### Matching a prescribed ionisation energy within films that contain vanadium

Calculations with r2SCAN in GPAW 26.7.0, carried out for one candidate at a time, are used to find which of 10 films that contain vanadium has an ionisation energy of 6.08 eV within 0.07 eV. Values of band gap for the candidates, obtained in earlier calculations, are collected in the table below.

\begin{tabular}{lrrr}
\hline
candidate & crystal structure & film & band gap (eV) \\
\hline
NbVO4(100) & P-42\_1m & 9.4 Å & 0.58 \\
LaVO4(110) & I4\_1/amd & 7.9 Å & 3.27 \\
NbVO5(010) & Cm & 5.6 Å & 2.03 \\
NbVBi2O8(100) & I-4m2 & 11.1 Å & 2.84 \\
LuVO4(001) & I4\_1/a & 5.5 Å & 3.35 \\
YVO4(001) & I4\_1/a & 5.6 Å & 3.52 \\
BiVO4(110) & I4\_1/amd & 10.3 Å & 2.78 \\
V2O5(010) & Pmmn & 17.4 Å & 1.26 \\
MgV2O6(010) & C2/m & 5.2 Å & 2.94 \\
V2Zn2O7(110) & C2/m & 5.0 Å & 2.81 \\
\hline
\end{tabular}

Earlier results for films that contain vanadium show that those with a larger band gap mostly have a higher ionisation energy. This trend guides the choice of candidates.

BiVO4(110) is taken first and gives 7.90 eV. A result above the target calls for a crystal with a smaller band gap. The next candidate, V2O5(010) (1.26 eV), gives 6.90 eV. The value lies above the target. The search therefore moves to NbVO4(100), with a smaller band gap of 0.58 eV, and obtains 5.59 eV. The search ended without a match. The results so far and the rule that guided the search place the wanted crystal at a band gap between 0.58 eV and 1.26 eV, but none of the untried candidates lies in that range. The closest result was that of NbVO4(100), at 5.59 eV.